Calculations with GFN1-xTB, performed in tblite 0.8.0, are used to determine the biaxial strain in the (0001) plane at which AlGa4As3P2 (R3m) attains a density of 4.388 g/cm³, within 0.007 g/cm³. Results may be obtained at -2.25, -1.5, -0.75 and 0 %, but not at intermediate or other settings.

At 0 %, the first run yields 4.293 g/cm³.

At this stage the result was too low. It is known that stretching a crystal usually lowers its density. Accordingly, the search moved to -1.5 %, where the calculated value was 4.387 g/cm³.

As this is within the tolerance of the target value, no further runs were made. The search required two runs.